At which share of O replaced by Si does the gap between filled and empty levels of Ta2O5 (Pmmn) come to -0.01 eV, within 0.10 eV? This is determined with LDA in VASP 6.6.1. Structures relaxed previously with r2SCAN were used for these calculations. Calculations are available for 0, 2.5, 5 and 10 % only.

A first run at 2.5 % gives 0.31 eV.
The value exceeds the target, but the direction of change cannot be told from a single run. A further run at 10 % gives 0.00 eV.
The target is thus met within the tolerance after two runs.